Finding the share of Si replaced by Pb that gives HfNiSi (half-Heusler) a chosen mean nearest-neighbour distance

This search looks for the share of Si replaced by Pb that gives HfNiSi (half-Heusler) a mean nearest-neighbour distance of 2.4880 Å. The tolerance is 0.0060 Å. Each run uses PBEsol in Quantum ESPRESSO 7.5. Settings are fixed in advance. They are 0, 25, 50, 75 and 100 %, and runs are possible at these only.

First run: at 100 %, the value is 2.6552 Å. Run one sat at the edge of the available settings. It came out too high. The remaining candidates all lie on one side. Next is 75 %. Its value is 2.5732 Å. A linear estimate from the last two runs points to about 49 %. The closest setting that can be used is 50 %. The result there is 2.5512 Å.

The target is still ahead in the same direction. The next setting is 25 %. It yields 2.5000 Å. The value moved toward the target but stopped short. So the next run goes further, to 0 %. The result is 2.4855 Å. The result meets the target of 2.4880 Å within the tolerance. The search stops after five runs.

The following table gathers every run from the text. Each appears in the order it was made.

| share replaced (%) | mean nearest-neighbour distance (Å) |
|---|---|
| 100 | 2.6552 |
| 75 | 2.5732 |
| 50 | 2.5512 |
| 25 | 2.5000 |
| 0 | 2.4855 |